The question addressed here is what pressure gives Sr2TiO4 (I4/mmm) a band gap of 2.53 eV, allowing a deviation of 0.01 eV. It is answered by calculations with r2SCAN in VASP. Runs can be carried out at 0, 2, 4, 6 and 8 GPa and at no other settings.

The first run, at 0 GPa, gives 2.43 eV. With the first run at the outermost setting and its value too low, only settings on the opposite side are left to consider. The next run, at 4 GPa, gives 2.48 eV. According to a straight line through the last two values, the target should be met at roughly 8.0 GPa. The run at 8 GPa, the nearest setting available, gives 2.53 eV. The result is within the tolerance, so no further runs are needed. The search required three runs in total.